Calculations with rVV10 in the unnamed plane-wave code determine at which strain along [1-100] under uniaxial stress the band gap of WMoTe2Se2 (P-6m2) reaches 0.533 eV within 0.007 eV. Runs exist for 0, +0.75, +1.5 and +2.25 % and for no other setting.

The calculation at +0.75 % comes first and gives 0.653 eV.

This is too high, and one run does not show which way to go, so a second run is made at +1.5 %. It gives 0.599 eV.

A straight line through the last two runs reaches the target at about +2.42 %. The nearest available setting, +2.25 %, gives 0.536 eV.

The result matches the target of 0.533 eV within tolerance, and no further runs are needed.